# Adjusting strain along [110] under uniaxial stress to reach a specified transverse strain in Zr2SiGeO8 (I-4)

The aim is to find the strain along [110] under uniaxial stress at which Zr2SiGeO8 (I-4) has a transverse strain of 0.8 %, within 0.1 %. Each run is a MACE-MPA-0+D3(BJ) calculation in MACE 0.3.16. Runs are possible at -2.4, -1.2, +1.2 and +2.4 % only.

The first run, at +2.4 %, gives -0.8 %. The search moves to -1.2 %, because the value is too low and a crystal that is stretched in one direction usually shrinks across it. At -1.2 % the result is 0.4 %. A linear estimate from the last two runs puts the target near -2.4 %. The next run is at -2.4 %, the closest setting available, and gives 0.8 %. That meets the target of 0.8 %. Search complete.